# Searching films that contain silicon for a target density of states near the Fermi level

Which of 9 films that contain silicon reaches a density of states near the Fermi level of 0.615 states/eV per atom, within 0.008 states/eV per atom? We answer this with PBE in VASP 6.6.1, calculating one candidate at a time.

From earlier calculations, the mean nearest-neighbour distance of every candidate is known:

| candidate | crystal structure | film | mean nearest-neighbour distance (Å) |
|---|---|---|---|
| NiPtSiGe(100) | P2_1 | 14.6 Å | 2.413 |
| NiPtSi(110) | I-4m2 | 5.9 Å | 2.361 |
| CoPtSi2(001) | P2_1 | 9.6 Å | 2.351 |
| CoAuSi2(010) | Pmc2_1 | 18.1 Å | 2.332 |
| NiSi(010) | Pnma | 5.1 Å | 2.269 |
| WSiGe(001) | Cmcm | 11.6 Å | 2.572 |
| CoNiSiGe(010) | P2_1/m | 9.7 Å | 2.267 |
| HfIrSi2(100) | Pmn2_1 | 4.0 Å | 2.485 |
| NiPdSiGe(010) | – | 12 Å, Ge at the surface | 2.385 |

Earlier results for films that contain silicon show that those with a larger mean nearest-neighbour distance mostly have a higher density of states near the Fermi level. This guides the choice among the candidates.

For NiPtSi(110), the first candidate, the calculation yields 0.307 states/eV per atom.

To raise the value, the next candidate is HfIrSi2(100), with a larger mean nearest-neighbour distance of 2.485 Å. It gives 0.620 states/eV per atom.

This is the crystal the search looks for, so the search stops.